## Te2C (Pa-3): the pressure required for a prescribed minimum direct gap

To determine at which pressure the minimum direct gap of Te2C (Pa-3) comes to 1.08 eV (within 0.04 eV), we performed a series of rSCAN calculations with GPAW. The geometries were taken from earlier relaxations performed with r2SCAN+D3(BJ). Runs can be carried out only at 0, 1.5, 3 and 6 GPa, with no intermediate settings.

A first calculation at 0 GPa gives a value of 1.54 eV. With the first run placed at one end of the range of settings and its result too high, all remaining candidates lie on a single side. Among them, 3 GPa comes next, and it gives 0.98 eV. Since the target falls between the values at 0 GPa and 3 GPa, we chose 1.5 GPa, which lies in between, and obtained 1.20 eV. Neither 1.5 GPa nor 3 GPa, which are adjacent among the available settings, brings the result within the tolerance, even though the target of 1.08 eV lies between their results. The closest is 3 GPa, with 0.98 eV. On a straight line between the two results, the target would be reached at about 2.3 GPa.